Candidates are 13 crystals that contain oxygen. Want longitudinal speed of sound at 5.704 km/s, within 0.100 km/s. PET-OMAD-S in UPET, one at a time. The table lists the volume per atom for each candidate. These values come from earlier calculations.

\begin{tabular}{lrr}
\hline
candidate & structure & volume per atom (Å³) \\
\hline
VPO4 & I4\_1/a & 8.670 \\
YAlO3 & P3m1 & 11.856 \\
Si2P2O & Cmc2\_1 & 18.154 \\
YTaO4 & P2/c & 12.100 \\
Ba3In2Cl2O5 & I4/mmm & 18.617 \\
Ba4S3O & Pm-3m & 29.709 \\
Ba2YTaO6 & Fm-3m & 14.921 \\
NaNbO3 & R-3 & 12.893 \\
Rh2O3 & R-3c & 10.414 \\
Ba2CuClO2 & R-3m & 24.489 \\
ZrHfGe2O8 & I-4 & 10.305 \\
TiO & NiAs type & 9.307 \\
ZnCdW2O8 & P2 & 11.752 \\
\hline
\end{tabular}

Earlier results on crystals that contain oxygen: as the volume per atom rises, the longitudinal speed of sound mostly falls. A larger volume per atom usually means a lower longitudinal speed of sound. This guides which candidate to try.

VPO4 first. Result: 7.954 km/s. The value is too high. With a larger volume per atom of 18.154 Å³, Si2P2O is next and gives 5.737 km/s. This is the crystal we were looking for. The search ends.